Among 12 crystals of space group P-6m2 I want to find one with a Debye temperature of 257.17 K, within 20.00 K. The Debye temperature is computed with MACE-MPA-0 in MACE 0.3.16 for one candidate after another. I start from the mean nearest-neighbour distance of the candidates, which is known from earlier calculations:

```
candidate   mean nearest-neighbour distance (Å)
AlGaIn2S6                                2.4511
AlGaIn2O6                                1.9824
Ru6WMo                                   2.6986
Cu3Ru                                    2.5709
AlGaIn2Se6                               2.5970
TaVBe2B2                                 2.0389
RuMo3N4                                  2.1466
TaWSb2                                   2.7559
TaCo4Mo                                  2.4762
Cu2SnBi                                  2.6558
ScGaCu2O4                                1.9127
ZrVN2                                    2.1520
```

Earlier results for crystals of space group P-6m2 show that those with a larger mean nearest-neighbour distance mostly have a lower Debye temperature. I use this to guide my choice. For Cu3Ru, the first candidate, I find 353.11 K. The result is too high. The next candidate should have a larger mean nearest-neighbour distance, so I take Ru6WMo, with 2.6986 Å, and obtain 486.04 K. With Ru6WMo the value went the wrong way, contrary to the rule of thumb. Clearly the mean nearest-neighbour distance does not decide everything, and the search continues. Since the value lies above the target, I choose a crystal with a larger mean nearest-neighbour distance. This is TaWSb2 (2.7559 Å), which gives 255.60 K. That meets the target 257.17 K within the tolerance, so the search ends with this crystal.